Task: among 10 films with (11-20) faces, find one with an ionisation energy of 4.70 eV ± 0.05 eV. Candidates are calculated one by one with PBEsol+D3(BJ) in VASP. The crystal structures had been relaxed beforehand with PBEsol. From earlier calculations, the band gap is available for every candidate. These values are tabulated below.

\begin{tabular}{lrrr}
\hline
candidate & crystal structure & film & band gap (eV) \\
\hline
MgZnSe2(11-20) & R3m & 12.2 Å & 2.080 \\
ZnSiN2(11-20) & P3m1 & 4.6 Å & 1.141 \\
Zn2TeS(11-20) & P3m1 & 6.1 Å & 2.101 \\
GaInBiAs(11-20) & R3m & 11.0 Å & 0.315 \\
K4TeSe(11-20) & R-3m & 8.3 Å & 1.727 \\
GeSn(11-20) & P3m1 & 6.5 Å, H-capped & 0.890 \\
GaBSb2(11-20) & R3m & 8.0 Å & 0.269 \\
AgBiS2(11-20) & R-3m & 6.2 Å & 0.699 \\
SiGe2Pb(11-20) & R3m & 4.2 Å & 0.278 \\
HgCdTe2(11-20) & P3m1 & 9.2 Å & 1.171 \\
\hline
\end{tabular}

Among films with (11-20) faces, earlier results indicate that a larger band gap mostly goes with a higher ionisation energy. The choice of candidates was guided by this.

HgCdTe2(11-20) is calculated first: 5.21 eV.

The value exceeds the target. A smaller band gap is chosen, that of AgBiS2(11-20) (0.699 eV), giving 5.20 eV.

Since the result is too high, GaBSb2(11-20) follows, its band gap being smaller at 0.269 eV. It gives 4.67 eV.

Result accepted: GaBSb2(11-20), with 4.67 eV against a target of 4.70 eV, after three runs in all.